**Selecting one of the crystals of space group Pmm2 by its effective hole mass**

We search 8 crystals of space group Pmm2 for an effective hole mass of 0.27 mₑ, within 0.06 mₑ. Each candidate is calculated in turn with LDA in SIESTA. All structures had first been relaxed using PBE+D3(BJ).

Earlier calculations give the band gap for each candidate. These values are listed below.

```
candidate  band gap (eV)
HfTi2GeO8           2.10
WMo3Se8             0.75
Ti2BrN2Cl           0.51
ZrGe2SnO8           0.68
ZrHfGe2O8           0.89
TaReMo2S8           0.49
WMo3S8              0.72
ZrHfSi2O8           2.68
```

In earlier results for crystals of space group Pmm2, band gap and effective hole mass mostly rise together. We pick candidates with this in mind. The first candidate is WMo3Se8. Its effective hole mass comes out at 0.89 mₑ. This is too high. A crystal with a smaller band gap is next: Ti2BrN2Cl, with 0.51 eV. It gives 0.26 mₑ. That is within the tolerance, so this crystal is the one sought. The search took two runs.